### Finding the strain along [010] under uniaxial stress that gives FeCoNi (Imm2) a set transverse strain

The task: find the strain along [010] under uniaxial stress that gives FeCoNi (Imm2) a transverse strain of 0.44 %, within 0.04 %. We calculate with EAM in LAMMPS. Our data set gives results at -1, -0.5, +0.5 and +1 % only.

Run one uses +0.5 % and yields -0.20 %. Physics points the way here: a crystal that is stretched in one direction usually shrinks across it. With the value too low, we pick -0.5 %. The result is 0.22 %. The last two runs give a linear estimate of about -1.02 %. We choose -1 %, the closest setting, and find 0.44 %. This meets the target of 0.44 %. The search ends.